Target: an effective electron mass of 0.17 mₑ, within 0.02 mₑ, among 10 crystals of space group Cm. Each candidate is calculated in turn using LDA in VASP.

Earlier calculations give the following minimum direct gap for each candidate.

```
candidate,minimum direct gap (eV)
AlIn2As2P,0.66
In2IBr,0.62
SiGeN2O,3.65
Al2GaInSe6,1.25
AlGa2In2As5,0.33
La2YScO6,3.46
InAlN2,1.34
Al2Ga3InN6,2.02
Y4ZrHfSi2O14,4.59
AlIn3N4,0.49
```

For crystals of space group Cm, earlier data link a larger minimum direct gap to a larger effective electron mass in most cases, and this steers the selection.

1. A first calculation, for AlIn2As2P, gives 0.05 mₑ.
2. Too low, so the search moves to a larger minimum direct gap and takes InAlN2, with 1.34 eV. The result is 0.18 mₑ.

This crystal is the one sought, and the search ends.